Which of these 12 crystals that contain gallium has an elastic constant C11 of 77 GPa, within 10 GPa? I calculated the elastic constant C11 one candidate at a time with PET-OMAD-S in UPET.

We already have the mean nearest-neighbour distance for all candidates from earlier calculations:

```
candidate           mean nearest-neighbour distance (Å)
GaN (zinc blende)                                  1.95
YAlGaN3 (P3m1)                                     2.16
GaCuTe2 (I-42d)                                    2.57
Ga2In3AsP4 (R3m)                                   2.46
ScGa3In2N6 (P3m1)                                  1.99
Al2GaSb3 (P3m1)                                    2.65
KGaCuAs2 (P-4m2)                                   2.64
LuYGaN3 (P3m1)                                     2.28
Ti3GaC2 (P6_3/mmc)                                 2.21
Ga3SbP2 (P3m1)                                     2.39
GaIn5N6 (P31m)                                     2.07
Ga2HgS4 (I-4)                                      2.32
```

The choice leans on earlier results for crystals that contain gallium, where a larger mean nearest-neighbour distance has mostly meant a lower elastic constant C11.

Candidate 1 is Ga2In3AsP4, with an elastic constant C11 of 113 GPa. Too high. Going to a larger mean nearest-neighbour distance, I picked KGaCuAs2 (2.64 Å), which gives 66 GPa. A linear estimate from the two most recent results suggests a mean nearest-neighbour distance of approximately 2.60 Å. The nearest remaining candidate is GaCuTe2, with 2.57 Å, which yields 71 GPa. This crystal fits the target of 77 GPa. The search ends here.